## Using the biaxial strain in the (001) plane to bring the density of In7As3P4 (Cm) to a wanted value

The task in this exercise is to find the biaxial strain in the (001) plane that brings the density of In7As3P4 (Cm) to 4.906 g/cm³, to within 0.010 g/cm³, using GFN1-xTB as implemented in tblite. Calculations are available only at the following settings: -1.2, 0, +1.2 and +2.4 %.

A first calculation at 0 % returns 5.033 g/cm³. Physics tells us that stretching a crystal usually lowers its density. With the current value too high, the search moves to +2.4 %, which gives 4.904 g/cm³. That value lies close enough to the target of 4.906 g/cm³, and the search stops after two runs. Between the runs, an interpolation puts exactly 4.906 g/cm³ at roughly +2.36 %.